Here the task is to find which strain along [111] under uniaxial stress gives KMgH3 (cubic perovskite) a volume per atom of 12.233 Å³, within 0.010 Å³, and PBE+D3(BJ) calculations in VASP do the work. What we have to work with is a fixed set of settings, namely -2.25, -1.5, -0.75 and 0 %.

The first run is at -2.25 %, and it comes out at 12.134 Å³.

What we have so far is too low. Physics helps here: stretching a crystal usually gives it more volume. Following that, the next setting is -1.5 %, and it gives 12.207 Å³.

We're heading in the right direction, just not far enough yet. Going on to -0.75 % gives 12.281 Å³.

The target of 12.233 Å³ lies between the results for the neighbouring settings -1.5 % and -0.75 %, and since there is nothing available between them and neither result is within the tolerance, no setting meets the target. The closest is -1.5 %, with 12.207 Å³. A straight line between the two would hit the target at about -1.24 %.